Our goal is to find, among 12 crystals that contain lead, a crystal with a band gap of 1.64 eV, to within 0.20 eV. The band gap is calculated with HSE06 in VASP, one candidate at a time. Before any of this, the structures had already been relaxed with r2SCAN.

For every candidate we already know the mean atomic mass, listed below.

| candidate | structure | mean atomic mass (u) |
|---|---|---|
| ZnCdPb10Te12 | C2/m | 157.5 |
| Zr5ZnPb3 | P6_3/mcm | 127.0 |
| HgPb2H6 | I4/mmm | 69.0 |
| Pb6Te2SeS3 | C2/m | 139.5 |
| CaZr2PbO6 | P4/mmm | 52.6 |
| Mg2Pb | antifluorite | 85.3 |
| Cd2PbSe3 | P3m1 | 111.5 |
| Cd3PbTe4 | Pm-3m | 131.9 |
| ZrTi2Pb3O9 | P4/mmm | 63.5 |
| ZrHfPb2O6 | P4/mmm | 78.0 |
| Ag2PbO2 | C2/c | 91.0 |
| ZrHf2Pb3O9 | Cm | 80.9 |

For crystals that contain lead, earlier results suggest that a higher mean atomic mass mostly goes with a smaller band gap. That tells us which candidate to try.

Starting with ZrHf2Pb3O9, the band gap is 4.12 eV.

The result exceeds the target. The next choice, Cd3PbTe4, has a higher mean atomic mass of 131.9 u and gives 0.00 eV.

If we draw a straight line through the last two points, the target sits near a mean atomic mass of 111.6 u. The nearest remaining candidate is Cd2PbSe3, at 111.5 u, which gives 1.66 eV.

This is the one, so we stop the search here.